# Searching crystals that contain sulfur for a given mean nearest-neighbour distance

The task is to find a crystal with a mean nearest-neighbour distance of 1.82 Å, within 0.02 Å, among 12 crystals that contain sulfur. Each candidate is calculated separately with PBE in SIESTA.

The following table gives the known mean atomic mass of each candidate.

```
candidate	structure	mean atomic mass (u)
CdPbSeS	P6_3mc	107.66
Mg2GaCuS4	I-42m	38.76
TaSbS5	I4mm	66.14
Cd4Te2SeS	P3m1	101.98
NbCu3S4	P-43m	51.47
KMnS2	C2/c	39.54
Ca2SeSO6	Pmn2_1	28.72
Hg4TeSeS2	P3m1	134.13
NaBiS2	P4/mmm	74.02
Cd3Te2S	I-4m2	104.08
HfS2	I4_1/amd	80.87
Zn5CdS6	P31m	52.64
```

Earlier results for crystals that contain sulfur show that those with a higher mean atomic mass mostly have a larger mean nearest-neighbour distance. This trend guides the choice of the next candidate.

We begin with TaSbS5, which gives 2.38 Å.

Since the value is too high, the next candidate should have a lower mean atomic mass. For Ca2SeSO6 (28.72 u), the result is 1.82 Å.

The tolerance is satisfied. The search ends with this crystal.